A survey of crystals that contain selenium in search of a wanted formation energy

We want to find, among 16 crystals that contain selenium, one whose formation energy is −0.663 eV/atom to within 0.020 eV/atom. Each candidate is calculated in turn with PBE+D4 in VASP.

Earlier calculations provide the mean nearest-neighbour distance of each candidate, and we list these values here.

| candidate | structure | mean nearest-neighbour distance (Å) |
|---|---|---|
| CdSe | zinc blende | 2.65 |
| In2TeSe | R3m | 2.76 |
| GaInSe3 | R3m | 2.51 |
| GaSe | R3m | 2.45 |
| ZnCdSe2 | P-4m2 | 2.51 |
| In2SeS | P-6m2 | 2.60 |
| GaCuTeSe | P4/mmm | 2.70 |
| Sb2Se3 | R-3m | 2.84 |
| ZnSe | NiAs type | 2.66 |
| GaSe | rock salt | 2.72 |
| Zn3SeS2 | C222 | 2.39 |
| ZnCdSe2 | P3m1 | 2.51 |
| Na6Se2ClO8F | Fm-3m | 1.98 |
| ZnSe | wurtzite | 2.45 |
| Sb6Te5Se | P3m1 | 3.00 |
| GaAuTeSe | P4/mmm | 2.78 |

Earlier results for crystals that contain selenium show that those with a larger mean nearest-neighbour distance mostly have a higher formation energy. This guides the choice of the next candidate. The search opens with Sb2Se3, whose formation energy is −0.272 eV/atom. Being above the target, this points to a smaller mean nearest-neighbour distance, so we try GaInSe3 at 2.51 Å. It yields −0.510 eV/atom. From a linear estimate based on the last two candidates, a mean nearest-neighbour distance of about 2.30 Å should meet the target. The nearest remaining crystal is Zn3SeS2, with 2.39 Å, and its result is −0.670 eV/atom. That settles the search: this crystal is the one that was looked for.